I ran PBE in GPAW 26.7.0 to find the pressure at which CdSe (zinc blende) reaches a lattice parameter a of 6.00 Å. The tolerance was 0.01 Å. At the moment the only settings I can compute are 0, 2, 4, 6 and 8 GPa.

The first run, at 8 GPa, gives 5.92 Å. Right now the value is too low. Since pressure usually shortens the lattice parameters, I moved to 6 GPa. The value there is 5.98 Å. The last step helped, but not enough. 4 GPa, further along, gives 6.04 Å. So there is no setting that works. 6.00 Å lies between what 4 GPa and 6 GPa give, and they are adjacent. Both results are outside the tolerance. Of the two, 6 GPa is closer at 5.98 Å. A straight-line estimate gives about 5.3 GPa for the target.